Selecting from crystals of space group Pm-3n a crystal with a required shear modulus

The question in this section is which of 12 crystals of space group Pm-3n has a shear modulus of 69.13 GPa, to within 3.00 GPa. The shear modulus was calculated one candidate at a time with PBEsol in the unnamed plane-wave code. Earlier calculations give the formation energy for every candidate, as shown in the following table.

```
candidate  formation energy (eV/atom)
AgMo3                           0.366
NiMo3                           0.022
Nb3Ni                          −0.076
Mo3Si                          −0.377
Mn3Ge                          −0.083
GaRe3                           0.262
Mo3Ge                          −0.204
Ta3Ir                          −0.476
AlW3                           −0.075
Nb3Bi                          −0.040
TiMo3                          −0.001
Ta3Pt                          −0.426
```

For crystals of space group Pm-3n, earlier results suggest that a higher formation energy usually goes with a lower shear modulus. This trend helped to decide which candidate to try next.

The first candidate is Mn3Ge, and its shear modulus comes out as 84.31 GPa.

The value is above the target, so the next candidate has a higher formation energy. This is NiMo3 (0.022 eV/atom), which gives 115.91 GPa.

For NiMo3 the value went the wrong way, which shows that the formation energy does not decide everything. The search carries on from here. Since the result is too high, I moved to AgMo3, whose formation energy is higher at 0.366 eV/atom, and this gives 67.46 GPa.

This lies close enough to the target of 69.13 GPa, so the search ended with this crystal after three runs.